The aim is to find the pressure at which Ni3PtSi4 (R3) has a lattice parameter c of 7.789 Å to within 0.008 Å, using LDA in VASP 6.6.1. Only 0, 3, 6 and 12 GPa can be used as settings for the runs.

At 12 GPa the result is 7.679 Å. At this stage the value is too low. Given that pressure usually shortens the lattice parameters, the next setting is 3 GPa, at 7.790 Å. That meets the tolerance, and the search finishes after two runs. By interpolation, the value 7.789 Å itself lies at about 3.08 GPa.